Locating a crystal with a given mean nearest-neighbour distance among crystals of space group I-42m

Which of 11 crystals of space group I-42m has a mean nearest-neighbour distance of 2.39 Å, to within 0.02 Å? The mean nearest-neighbour distance is calculated for one candidate at a time, with PBE in VASP.

The mean atomic mass needs no calculation, as it is known for all candidates. It is shown in the table below.

```json
[
  {"candidate": "SrZrAl2O6", "mean atomic mass (u)": 32.9},
  {"candidate": "In4As3P", "mean atomic mass (u)": 89.4},
  {"candidate": "Ga4SbAs3", "mean atomic mass (u)": 78.2},
  {"candidate": "CaSn2PbO6", "mean atomic mass (u)": 58.1},
  {"candidate": "NaScSn2O6", "mean atomic mass (u)": 40.1},
  {"candidate": "Hf3NbO8", "mean atomic mass (u)": 63.0},
  {"candidate": "Zr3SnO8", "mean atomic mass (u)": 43.4},
  {"candidate": "Zr2HfTiO8", "mean atomic mass (u)": 44.7},
  {"candidate": "LaLuSc2O6", "mean atomic mass (u)": 50.0},
  {"candidate": "Ga2NiSe4", "mean atomic mass (u)": 73.4},
  {"candidate": "BaZrAl2S6", "mean atomic mass (u)": 47.5}
]
```

In earlier results for crystals of space group I-42m, crystals with a higher mean atomic mass have usually had a larger mean nearest-neighbour distance. The search makes use of this trend.

The search begins with Zr3SnO8, for which the result is 2.05 Å.

This is too low, so the next candidate should have a higher mean atomic mass: Hf3NbO8, with 63.0 u. It gives 2.04 Å.

The rule of thumb fails here: Hf3NbO8 lies further from the target than before. The mean atomic mass is not all that counts, and the search continues. To bring the value up, we pick a crystal with a higher mean atomic mass: In4As3P, at 89.4 u. This gives 2.63 Å.

A linear estimate from the last two results suggests a mean atomic mass of about 78.7 u. Among those left, Ga4SbAs3 is nearest, with 78.2 u. Its result is 2.52 Å.

The value lies above the target, and the next choice is therefore Ga2NiSe4, with a lower mean atomic mass of 73.4 u. Its result is 2.40 Å.

This is the crystal we were looking for, so the search stops here.